Finding the pressure that gives ZnCdSeS (Pmm2) its target density

We want the pressure at which the density of ZnCdSeS (Pmm2) comes to 5.052 g/cm³, give or take 0.006 g/cm³, and we are finding it with PBE+D3(BJ) in CP2K. We can carry out the calculations at 0, 0.5, 1 and 1.5 GPa, and at no other settings.

At 0 GPa, the starting point, the result is 5.015 g/cm³.

So far the result is too low. Since pressure raises the density, we moved to 1 GPa next, and that gave 5.093 g/cm³.

A linear estimate from the last two runs points to about 0.47 GPa. The nearest available setting is 0.5 GPa, and it gives 5.055 g/cm³.

That result falls inside the tolerance, which completes the search.